For KTlBr2 (P-3m1), the aim is to find the biaxial strain in the (0001) plane at which the mean nearest-neighbour distance comes to 3.278 Å, within 0.001 Å, using PBEsol calculations in VASP 6.6.1. Only the settings -0.5, 0, +0.5 and +1 % were available for the runs.

With −0.5 % as the first setting, the result is 3.275 Å. It is known that stretching a crystal usually moves its atoms apart. With the present value too low, the next run therefore uses +0.5 %, which yields 3.286 Å.

The last two runs, joined by a straight line, place the target at about −0.23 %. At 0 %, the nearest setting to that, the result is 3.280 Å. No setting reaches the target. The neighbouring settings −0.5 % and 0 % give results on either side of 3.278 Å, but neither lies within the tolerance. The closer of the two is 0 %, with 3.280 Å. A straight line between the two results reaches the target at about −0.20 %.